A search among crystals with the fluorite structure for a crystal with a given density of states near the Fermi level

We look for a crystal among 8 crystals with the fluorite structure whose density of states near the Fermi level is 0.58 states/eV per atom, to within 0.03 states/eV per atom. Each candidate is calculated separately with r2SCAN, using VASP 6.6.1. All structures come from a preceding relaxation carried out with PBE. The table below lists the mean atomic mass of each candidate, which is already known.

```
candidate  mean atomic mass (u)
RuSi2                      52.4
PdO2                       46.1
NiSi2                      38.3
CoMo2                      83.6
AlMo2                      73.0
TiSi2                      34.7
TiH2                       16.6
CoSi2                      38.4
```

For crystals with the fluorite structure, earlier results indicate that the density of states near the Fermi level is mostly higher when the mean atomic mass is higher. The next candidate is chosen with this in mind. For TiSi2, the first candidate, the density of states near the Fermi level is 0.69 states/eV per atom. We are above the target and go to a lower mean atomic mass: the calculation for TiH2, with a mean atomic mass of 16.6 u, yields 0.56 states/eV per atom. That meets the target of 0.58 states/eV per atom, so the search stops with this crystal.